The task is to find the share of Sb replaced by As at which Ga3InSb4 (Amm2) has a mean nearest-neighbour distance of 2.566 Å, to within 0.010 Å. The calculations use PBE in GPAW. Only the following settings are available for runs: 0, 25, 50, 75 and 100 %.

At 0 %, the starting point, the result is 2.710 Å. The result at the extreme setting exceeds the target, which leaves settings on a single side. Of these, 25 % is the next to run, and it returns 2.619 Å. From a straight line through the last two points we estimate 40 %. The closest setting available is 50 %, giving 2.593 Å. Drawing a straight line through the last two results, we expect the target near 76 %. We run at 75 %, the closest setting available, and obtain 2.567 Å. The value falls within the tolerance, so no further runs are needed. In all, the search took four runs.